### Biaxial strain in the (0001) plane as a means of setting the density of ZrS2 (CdI2 type)

At what biaxial strain in the (0001) plane does the density of ZrS2 (CdI2 type) reach 3.91 g/cm³, within 0.01 g/cm³? We answer this with PBE+D3(BJ) calculations in VASP. Runs are limited to 0, +0.5, +1 and +1.5 %, and no intermediate settings are available.

We begin at +1.5 %, which gives 3.85 g/cm³.
Physically, stretching a crystal usually lowers its density. As the value so far is too low, the next run was made with +1 %, which yields 3.88 g/cm³.
From the last two runs, a linear estimate puts the target at roughly +0.50 %. The run at +0.5 %, the nearest available setting, gives 3.91 g/cm³.
This lies within the tolerance, and the search is complete after three runs in total.